Finding the biaxial strain in the (001) plane that gives AlGaCu2O4 (Pnnm) a chosen minimum direct gap

This section searches for the biaxial strain in the (001) plane that brings the minimum direct gap of AlGaCu2O4 (Pnnm) to 2.56 eV, to within 0.02 eV, using TASK calculations in GPAW. All structures used here had first been relaxed with PBEsol. Only the settings -4.5, -3, -1.5 and 0 % are available for runs.

The first run, at 0 %, gives 2.28 eV.

The search began at the edge of the available settings, where the result came out too low. This leaves one direction open, and the run with -1.5 % gives 2.41 eV.

A straight line through the last two runs reaches the target at about -3.2 %. The nearest available setting is -3 %, which gives 2.55 eV.

This is within the tolerance of the target, so the search ends after three runs.

The following table records each of these runs in sequence, from the first to the last.

| strain (%) | minimum direct gap (eV) |
|---|---|
| 0 | 2.28 |
| -1.5 | 2.41 |
| -3 | 2.55 |